**Screening crystals of three elements for a target minimum direct gap**

Among 12 crystals of three elements, we search for one with a minimum direct gap of 5.058 eV, within 0.200 eV. Candidates are calculated one at a time with HSE06 in VASP 6.6.1. All structures had been relaxed with PBEsol before these calculations. The table lists the known mean atomic mass of every candidate.

```
candidate,structure,mean atomic mass (u)
Zn4SeS3,P3m1,54.6
K2TiCl6,Fm-3m,37.6
BaCa2As2,Cmc2_1,73.5
Al2BiAs,P3m1,84.5
AgBiO2,C2/m,87.2
LaAlO3,I4/mcm,42.8
Cd5TeSe4,Imm2,100.6
Ca4P2O,I4/mmm,34.0
SiGeO4,I4_1md,27.5
In4Sb3As,P-43m,112.4
KLiS2,P6_3/mmc,27.5
GeSn3O8,Pmmm,46.4
```

Among crystals of three elements, a higher mean atomic mass has mostly gone with a smaller minimum direct gap in earlier results. The search uses this as a guide. The first candidate is AgBiO2, with a minimum direct gap of 2.921 eV. Too low, so we move to a lower mean atomic mass: GeSn3O8, with 46.4 u, gives 2.508 eV. The result for GeSn3O8 moved away from the target, against the rule of thumb, so the mean atomic mass does not decide alone. The search continues. To raise the result, SiGeO4 is chosen for its lower mean atomic mass of 27.5 u. It gives 5.088 eV. The result meets the target of 5.058 eV within tolerance, and the search ends with this crystal after three runs.